Sequential r2SCAN+SOC calculations in the unnamed plane-wave code are used to identify, among 9 point defects in crystals that contain tungsten, a crystal with a substitution energy of 1.64 eV within 0.10 eV.

Previously calculated distances to the site's neighbours for all candidates are as follows.

```
candidate,crystal structure,defect,mean distance to neighbours (Å)
Ta15W,Pm-3m,"Zr-doped, cell of 32 atoms",2.9429
W2B,I4/mcm,"Ga-doped, cell of 24 atoms",2.4800
WSi4C5,R3m,"V-doped, cell of 40 atoms",1.9650
WSi2,I4/mmm,"Rh-doped, cell of 48 atoms",2.6167
Ti3WC4,R-3m,"Hf-doped, cell of 32 atoms",2.2254
W,bcc,"Li-doped, cell of 32 atoms",2.7486
WMoO6,P4cc,"Ta-doped, cell of 32 atoms",1.9213
WN,WC type,"Ag-doped, cell of 36 atoms",2.3590
W2MoSi6,C222,"V-doped, cell of 36 atoms",2.5749
```

For point defects in crystals that contain tungsten, a higher substitution energy is mostly found together with a larger distance to the site's neighbours, according to earlier results. Candidates are chosen accordingly.

For Hf-doped Ti3WC4, the first candidate, the calculated substitution energy is 0.20 eV. The last value lies below the target. Moving to a larger distance to the site's neighbours, V-doped W2MoSi6 (2.5749 Å) is calculated, and -0.31 eV is obtained. For V-doped W2MoSi6, the deviation from the target increased against expectation. Distance to the site's neighbours alone does not determine the outcome. With the value below the target, the search moved to Li-doped W, a crystal with a larger distance to the site's neighbours (2.7486 Å), which gives 1.60 eV. This crystal is therefore identified as the one sought, and no further candidates are examined.